Among 12 crystals of two elements, we seek one with a volume per atom of 9.616 Å³ within 0.800 Å³. The volume per atom is calculated for one candidate at a time with r2SCAN in VASP 6.6.1. For every candidate, the mean atomic mass is available beforehand and is summarized in the table.

```
candidate,mean atomic mass (u)
SrHg (CsCl type),144
Al3Ni5 (Cmmm),47
Zn3P2 (Ia-3),52
La2Sb (I4/mmm),133
ZrAl2 (cubic Laves),48
Hf3Sb2 (R-3m),156
Si2C3 (R3m),18
IrRu3 (P-6m2),124
Ru2Si (P6_3/mmc),77
WMo3 (P2_1/m),118
CrW (CsCl type),118
Si9Ge (Cm),33
```

For crystals of two elements, prior data suggest that the mean atomic mass and the volume per atom rise together: a higher mean atomic mass mostly coincides with a larger volume per atom. This relation is used to guide the search.

The first candidate is CrW, with a calculated volume per atom of 13.643 Å³.

The result being too high, the search proceeds to Ru2Si, whose mean atomic mass of 77 u is lower. It returns 13.169 Å³.

This result is too high, so a crystal with a lower mean atomic mass is chosen next: ZrAl2, with a mean atomic mass of 48 u. It gives 17.559 Å³.

For ZrAl2, the value departed from the target against expectation, so the mean atomic mass alone does not determine the outcome. The search proceeds nonetheless. With the result too high, Si9Ge is selected for its lower mean atomic mass (33 u). Its calculated value is 20.348 Å³.

The result for Si9Ge moved away from the target, contrary to the rule of thumb, indicating that the mean atomic mass is not the only factor. The search continues. With the result too high, Si2C3 is selected for its lower mean atomic mass (18 u). Its calculated value is 9.357 Å³.

Accordingly, this is the crystal in question, and the search ends here.